La2AuPt (Amm2): solving for the share of La replaced by Sr that yields a given lattice parameter c

At what share of La replaced by Sr does La2AuPt (Amm2) reach a lattice parameter c of 10.8821 Å, to within 0.0200 Å? To find out, we run PBEsol calculations in VASP at several settings. The set of settings that can be run is fixed to 0, 8.33, 12.5 and 25 %.

We start at 0 % and get 11.1930 Å. With the first run at the end of the range already too high, every remaining candidate lies on one side. The workflow picks 8.33 % and obtains 11.0236 Å. The last two results, joined by a straight line, point to about 15.3 %. Running at the nearest available setting, 12.5 %, gives 10.9776 Å. A linear estimate from the last two runs suggests 21.2 %. The nearest setting on offer is 25 %, and it gives 10.8920 Å. This meets the target within the tolerance. The search took four runs in total.